The question here is at which biaxial strain in its plane the film height of GaInSe2 (single layer) reaches 5.12 Å, within 0.01 Å. Calculations with PBEsol in GPAW 26.7.0 are used to answer it. Calculations are available only at the following settings: -0.75, 0, +0.75 and +1.5 %.

Starting at 0 %, the result is 5.09 Å. That falls short of the target. To learn which direction helps, we make a second run at -0.75 %, which gives 5.12 Å. This is within the tolerance, so the search ends here after two runs.